## Screening crystals of space group P-4m2 that contain carbon by band gap

Which of 9 crystals of space group P-4m2 that contain carbon reaches a band gap of 1.25 eV, within 0.02 eV? We answer by computing candidates in turn with PBEsol in Quantum ESPRESSO. Known values of the volume per atom, from earlier calculations, are listed for each candidate in the table.

```
candidate    volume per atom (Å³)
GeSnC2                      13.82
MgScGaC2                    14.32
GePbC2                      14.79
GeSn2C                      21.61
La3Mn3Al2C2                 19.14
Ge2SnC                      19.26
ZrSnC2                      16.15
HfMoC2                      13.89
ScInCdC2                    16.62
```

Among crystals of space group P-4m2 that contain carbon, those with a larger volume per atom mostly have a smaller band gap, according to earlier results. The search uses this trend.

We start with GePbC2, which gives 0.45 eV.

Since the value is below the target, we try GeSnC2, with a smaller volume per atom of 13.82 Å³. This gives 1.25 eV.

With this result inside the tolerance, the search identifies this crystal and stops.